# Finding the biaxial strain in the (001) plane that gives MgZnSn4O10 (Amm2) the wanted strain normal to the plane

Goal: find the biaxial strain in the (001) plane at which MgZnSn4O10 (Amm2) has a strain normal to the plane of 1.492 %, give or take 0.200 %. Method: r2SCAN in VASP 6.6.1. The runs are limited to the following settings: -2, -1, +1 and +2 %.

At +2 % the result is −1.493 %. A crystal that is stretched in a plane usually gets thinner across it. Given that the value is too low, +1 % is the sensible next setting, and it gives −0.763 %. A linear estimate gives about −2.1 %. The closest available setting is −2 %, with 1.565 %. That meets the target of 1.492 %: −2 % gives 1.565 %, after three runs in total.